Looking through crystals with the wurtzite structure for the required band gap

This search covers 12 crystals with the wurtzite structure. The target is a band gap of 1.01 eV, with a tolerance of 0.20 eV, and I calculate the candidates singly with LDA in Elk. All structures were relaxed beforehand with PBE, and I kept them fixed for the calculations reported here.

The candidates are listed below with their known values of mean atomic mass.

```
candidate  mean atomic mass (u)
CuI                       95.22
CdSe                      95.69
ZnO                       40.69
SiGe                      50.36
WN                        98.92
AuI                      161.94
GaN                       41.87
SiC                       20.05
AgI                      117.39
InN                       64.41
BN                        12.41
AlN                       20.49
```

I used a trend from earlier results for crystals with the wurtzite structure. Those with a higher mean atomic mass mostly have a smaller band gap.

The first candidate is AuI, with a band gap of 0.00 eV.

The value is below the target. I therefore chose AgI, with its lower mean atomic mass of 117.39 u, and got 1.08 eV.

With this result, I have found the crystal I was looking for, after two runs.